## A wanted mean nearest-neighbour distance for TaAl3 (I4/mmm): finding the right pressure

In this example, the pressure is sought at which the mean nearest-neighbour distance of TaAl3 (I4/mmm) reaches 2.621 Å, within 0.004 Å. The question is answered by calculations with PBEsol in Quantum ESPRESSO 7.5. Runs are restricted to a fixed set of settings, namely 0, 4, 8 and 16 GPa.

To begin with, a calculation is made at 8 GPa. It gives 2.660 Å. So far the result is too high. It is known that pressure usually brings the atoms closer together. Accordingly, 16 GPa is tried next, and 2.623 Å is obtained. The required accuracy has been reached, and the search is finished with two runs.